# Selecting among antimony-doped crystals by change in volume per atom

Using PBEsol in VASP, we calculate the change in volume per atom of 10 antimony-doped crystals one by one until a value of 3.5 %, within 0.1 %, is found.

The following table lists the distance to the site's neighbours of the candidates, taken from earlier calculations.

```
candidate,crystal structure,defect,mean distance to neighbours (Å)
K9Te3H2F,P-3m1,"Sb-doped, cell of 30 atoms",3.7526
RuGe,P2_13,"Sb-doped, cell of 32 atoms",2.8423
Si2GeN4,Pm,"Sb-doped, cell of 28 atoms",2.0053
MgTiB2O6,R-3,"Sb-doped, cell of 40 atoms",1.9971
BaSrTiSnO6,I-4,"Sb-doped, cell of 40 atoms",2.0490
HgCdTe2,P-4m2,"Sb-doped, cell of 32 atoms",2.7311
Si4Ge7Sn,P3m1,"Sb-doped, cell of 36 atoms",2.6546
VO2,P4_2/mnm,"Sb-doped, cell of 24 atoms",1.9916
ZrTi2Pb3O9,Pm,"Sb-doped, cell of 30 atoms",2.1230
Ga5As4P,R3m,"Sb-doped, cell of 30 atoms",2.5826
```

For antimony-doped crystals, earlier results indicate that the change in volume per atom is mostly smaller where the distance to the site's neighbours is larger. This trend guides the search.

Sb-doped BaSrTiSnO6 is calculated first and gives a change in volume per atom of 2.4 %. This is below the target, so a crystal with a smaller distance to the site's neighbours is next: Sb-doped VO2, with 1.9916 Å. It gives 3.4 %. This matches the target of 3.5 %, so the search ends with this crystal.